Mean nearest-neighbour distance of Si8Ge5C (R3m) as a function of biaxial strain in the (0001) plane

Search for the biaxial strain in the (0001) plane that brings the mean nearest-neighbour distance of Si8Ge5C (R3m) to 2.281 Å, within 0.002 Å. The values are calculated with PBEsol in VASP. The set of possible settings is fixed. It consists of -3, -2, -1 and 0 %.

At 0 %, the first run gives 2.291 Å. Because stretching a crystal usually moves its atoms apart and the current value is too high, the next setting to try is -1 %. This yields 2.281 Å. The tolerance is met. The search stops here.